The question is at which biaxial strain in the (110) plane the volume per atom of Cs2AgSbCl6 (Fm-3m) reaches 29.762 Å³, within 0.040 Å³, and PBEsol calculations in VASP 6.6.1 are used to find it. Runs are only possible at -1, 0, +1 and +2 %, so the answer has to come from one of those settings.

A first calculation at 0 % comes out at 29.492 Å³. At this point the result is too low. We know that stretching a crystal usually gives it more volume, so the search moves to +2 %, and that run gives 30.066 Å³.

Drawing a straight line through the two most recent points puts the target near +0.9 %, so the next run is at +1 %, the closest setting available, and it yields 29.769 Å³. The result is within the tolerance, which ends the search after three runs.

Putting the runs together in the order they were made gives the following table.

```
strain (%)  volume per atom (Å³)
0                         29.492
2                         30.066
1                         29.769
```